## Setting the volume per atom of Mg3Te2Se (Imm2) through the biaxial strain in the (010) plane

At which biaxial strain in the (010) plane does the volume per atom of Mg3Te2Se (Imm2) reach 32.278 Å³, within 0.020 Å³? We answer this with CHGNet 0.3.0 calculations in the chgnet package. Runs are possible only at 0, +0.75, +1.5 and +2.25 %.

A first calculation at 0 % yields 31.919 Å³. So far the value is too low. We know that stretching a crystal usually gives it more volume. The search therefore moves to +1.5 % and obtains 32.134 Å³.

From a straight line through the last two points, the target lies at about +2.50 %. The run at +2.25 % gives 32.273 Å³. The value 32.273 Å³ at +2.25 % meets the target of 32.278 Å³. This took three runs.